The goal is a band gap of 1.91 eV for HgS (P3_221), give or take 0.01 eV. The question is what biaxial strain in the (11-20) plane gets there. We use rMS-RPBEl calculations in VASP to find out. These calculations start from structures that were already relaxed with HSE06+D3. Runs were possible at a fixed set of settings only. These were -1.5, -0.75, 0, +0.75 and +1.5 %.

The first run is at +1.5 %. It gives 2.01 eV. A value that is too high at an end of the range leaves just one direction to go. So the search moves to +0.75 %. This run gives 1.98 eV.

Draw a straight line through the last two points. It reaches the target near -1.00 %. At -0.75 %, the nearest option, the result is 1.91 eV. That is within the tolerance, and the search ends.

The following table gathers the runs described above, in the order they were done.

| strain (%) | band gap (eV) |
|---|---|
| 1.5 | 2.01 |
| 0.75 | 1.98 |
| -0.75 | 1.91 |